Searching crystals that contain arsenic for a given minimum direct gap

Question: which of 14 crystals that contain arsenic has a minimum direct gap of 0.707 eV, within 0.050 eV? Minimum direct gap was calculated one candidate at a time with PBEsol in GPAW. Structures were not relaxed at this level but taken from a PBE relaxation.

For guidance, the known mean atomic mass of every candidate is listed below.

| candidate | mean atomic mass (u) |
|---|---|
| Al4GaAs2P3 (Imm2) | 42.0 |
| Al5Sb2As3 (Imm2) | 60.3 |
| Na2Ca2SbAs (P4mm) | 53.8 |
| LiAsO2 (R-3m) | 28.5 |
| AlGaInAs3 (Cm) | 72.7 |
| Ga2AsP (R3m) | 61.3 |
| AlGa3AsP3 (Amm2) | 50.5 |
| Al2Ga3InAs6 (Cm) | 69.0 |
| Al5GaAs6 (P31m) | 54.5 |
| OsAs2 (Pnnm) | 113.4 |
| Tl3As5O9 (P31m) | 66.6 |
| Al4SbAs2P (Amm2) | 51.3 |
| AlGa2As3 (R3) | 65.2 |
| Al7InAs3P5 (Cm) | 42.7 |

Among crystals that contain arsenic, a higher mean atomic mass has mostly gone with a smaller minimum direct gap in earlier results, so the search uses that.

The calculated minimum direct gap of Al4GaAs2P3, the first candidate, is 1.345 eV. Since the value is too high, a higher mean atomic mass is needed. Ga2AsP, with 61.3 u, gives 0.715 eV. That is close enough to 0.707 eV to be within the tolerance, so this crystal is the one sought.